**Selection of a crystal with a chosen density from crystals that contain lanthanum**

Which of 12 crystals that contain lanthanum has a density of 7.32 g/cm³, within 0.10 g/cm³? The density is calculated with PBE in the unnamed plane-wave code, one candidate at a time.

The mean atomic mass of each candidate is already known and is listed below.

```
candidate   structure  mean atomic mass (u)
LaSc2GaO6          R3                    39
La2SiGeO7          Cm                    45
LaAl2BiO6       P-3m1                    50
LaMgGa          P-62m                    78
LaCrSb3          Pbcm                   111
La2PN            R-3m                    81
SrLaAgTeO6      F-43m                    56
CaLaRu2O6       Fm-3m                    48
LaZnSbO        P4/nmm                    86
LaMnO3           R-3c                    48
NaLaZr2O6        Cmmm                    44
LaGdPt2Bi2      P-4m2                   184
```

Previous results for crystals that contain lanthanum relate the two properties. Those with a higher mean atomic mass mostly have a higher density, and this directs the choice.

Starting with LaMgGa, the result is 5.01 g/cm³. This is too low, so a crystal with a higher mean atomic mass is next: LaCrSb3, with 111 u. It gives 7.12 g/cm³. A value below the target calls for a higher mean atomic mass. The choice is LaGdPt2Bi2, whose mean atomic mass is 184 u, and its result is 11.24 g/cm³. The search yields no result. By the rule of the search and the values obtained so far, the required mean atomic mass is between 111 u and 184 u. The candidates not yet tried all fall outside this range. The closest value, 7.12 g/cm³, belongs to LaCrSb3.